The search covers 8 crystals of space group R3m. Minimum direct gap is calculated successively with HSE06 in VASP 6.6.1 until a value within 0.10 eV of 6.26 eV is found. Before the property calculations, each structure was relaxed with PBE. The candidates and their known mean atomic mass:

| candidate | mean atomic mass (u) |
|---|---|
| BaCO3 | 39.47 |
| GeSiC2 | 31.18 |
| Zn5Te3Se2 | 86.76 |
| ScBiO3 | 60.39 |
| LiInTe2 | 94.24 |
| Al4SbAs3 | 56.81 |
| MgZn3HgTe5 | 105.90 |
| PbZrO3 | 69.28 |

Among crystals of space group R3m, a higher mean atomic mass has mostly gone with a smaller minimum direct gap in earlier results, and the search uses this.

1. MgZn3HgTe5 is calculated first. Result: 1.17 eV.
2. Since the value is below the target, BaCO3 is chosen for its lower mean atomic mass (39.47 u). Result: 6.26 eV.

The crystal sought has been found, after two runs.